To settle which share of Rb replaced by Cs yields a Debye temperature of 137.85 K for RbBr (rock salt), within 1.00 K, a series of PBEsol calculations was run in Quantum ESPRESSO 7.5. Because runs can only be performed at 0, 25, 50, 75 and 100 %, the question comes down to choosing among these settings.

Starting at 75 %, the calculation returns 117.91 K.

Too low, then. With just one result there is no telling which way to turn, so the search tries 100 % next and obtains 112.97 K.

The last step went the wrong way, so the next run is made on the other side, at 25 %. It gives 130.24 K.

That moved in the right direction without quite getting there, and a run further on at 0 % gives 138.16 K.

This result is close enough to the target of 137.85 K, and the search stops.